# Finding the biaxial strain in the (001) plane at which Si2GeO6 (C2) reached the band gap we wanted

The question was at which biaxial strain in the (001) plane the band gap of Si2GeO6 (C2) would reach 4.49 eV, within 0.01 eV, and we answered it with PBE calculations in VASP 6.6.1. Only the settings -1.5, 0, +1.5 and +3 % are admissible for the calculations.

We opened with a run at 0 %. It returned 4.55 eV.

The value was above the target, but a single point did not show the direction, so we tried +1.5 % next and got 4.49 eV. So we had hit the target within the tolerance and stopped.